At which biaxial strain in the (0001) plane does CeB3C3 (R3m) attain an in-plane stress of 3.842 GPa, within 0.500 GPa? The question was addressed by a series of PBEsol calculations in the unnamed code. Only the settings -3, -1.5, +1.5 and +3 % can be used for the runs.

Starting at +1.5 % gave 2.209 GPa.

As the result is too low and more stretching needs more tensile stress, the search was moved accordingly. With +3 %, 3.538 GPa was obtained.

This is within the tolerance of the target, and the search was ended after two runs.